Calculations with PBEsol in VASP are used to find the strain along [111] under uniaxial stress at which the band gap of AlSb (zinc blende) is 1.112 eV, within 0.005 eV. Within the present scheme, calculations are possible exclusively at 0, +0.75, +1.5 and +2.25 %.

A first calculation at +2.25 % gives 1.042 eV. The search began at an extreme of the available settings. The value obtained there was too low, which leaves only settings on one side. Of these, +0.75 % is taken next and gives 1.110 eV. With this result inside the tolerance, the search ends.